At which strain along [100] under uniaxial stress does Ga2TeS2 (I4_1md) have a density of 4.353 g/cm³? A deviation of up to 0.008 g/cm³ is accepted. The search uses WC calculations run in GPAW. Runs are possible only at the following settings: -3, -1.5, 0, +1.5 and +3 %.

Run 1: +1.5 %. Result: 4.290 g/cm³.
The current value is too low. It is known that stretching a crystal usually lowers its density. The next setting is chosen on that basis. The run uses 0 %. It gives 4.329 g/cm³.
The last two results define a straight line. It meets the target near −0.9 %. The next run is at −1.5 %, the nearest available setting, and gives 4.369 g/cm³.
The search ends without a match. The target, 4.353 g/cm³, falls between the results for −1.5 % and 0 %. These two settings are adjacent. Neither lies within the tolerance. The best result is 4.369 g/cm³, obtained with −1.5 %. Interpolating linearly gives about −0.9 %.

The table that follows records each run of the procedure above in its order of execution.

| strain (%) | density (g/cm³) |
|---|---|
| 1.5 | 4.290 |
| 0 | 4.329 |
| −1.5 | 4.369 |